# Candidates among crystals of four elements with a prescribed band gap

We sought, among 13 crystals of four elements, one with a band gap of 0.52 eV, within 0.04 eV. The band gap was calculated for one candidate at a time, using revPBE+D3(BJ) in GPAW. Each structure had been relaxed with PBE+D3(BJ) before the present calculations. Already known for all candidates, the mean atomic mass is shown below.

| candidate | structure | mean atomic mass (u) |
|---|---|---|
| InAgH4O4 | P2/m | 29.07 |
| AgAsH4O4 | P2/m | 25.08 |
| AuSbBr2F2 | P4mm | 86.09 |
| CaCdH4O4 | P2/m | 22.05 |
| LiSbBr2F2 | P4mm | 54.42 |
| AgSbBr2F2 | P4mm | 71.24 |
| AlBPN | P-6m2 | 20.69 |
| GeSnSe3S | Cm | 76.72 |
| BiSbTe2S | R3m | 123.60 |
| BiSbTeSe2 | R3m | 123.26 |
| BiSb3Te3S3 | Cm | 105.32 |
| In3Sb3Te5Se4 | Cm | 110.91 |
| CuSbBr2F2 | P4mm | 63.85 |

Among crystals of four elements, a higher mean atomic mass has mostly gone with a smaller band gap in earlier results. The search was guided by this relation.

For GeSnSe3S, the first candidate, the calculated band gap is 0.20 eV.

The result falls short of the target. Moving to a lower mean atomic mass, we calculated CuSbBr2F2 (63.85 u) and obtained 0.00 eV.

Against the expected trend, CuSbBr2F2 moved the result further from the target. Since the mean atomic mass does not account for everything, we continued. Being too low, the value calls for a lower mean atomic mass. For InAgH4O4, with 29.07 u, the result is 0.52 eV.

The search among crystals stopped here, with the sought crystal identified after three runs.